Search among crystals of space group R3m by density

Which of 12 crystals of space group R3m has a density of 2.964 g/cm³, within 0.100 g/cm³? The density is calculated for one candidate at a time with PET-OMAD-S in UPET 0.3.1.

Already available for all candidates is the mean atomic mass, listed here.

| candidate | mean atomic mass (u) |
|---|---|
| InAuTe2 | 142 |
| HgZnTe2 | 130 |
| Zn2TeSe | 84 |
| Ca3AsPO8 | 27 |
| ZnInAsTe | 96 |
| GaCuSe2 | 73 |
| Ga4In3As5P2 | 76 |
| Al7As3P4 | 38 |
| MgGeAsP | 51 |
| Li2CdGe2Sn | 65 |
| Al4In3Sb4As3 | 83 |
| AlGa4Sb5 | 91 |

Among crystals of space group R3m, a higher mean atomic mass has mostly gone with a higher density in earlier results, and the search uses this as a guide. First comes MgGeAsP, whose density comes out as 3.572 g/cm³. For Al7As3P4, chosen for its lower mean atomic mass of 38 u after a result that was too high, the calculation gives 2.971 g/cm³. This is the crystal that was looked for, and the search ends here.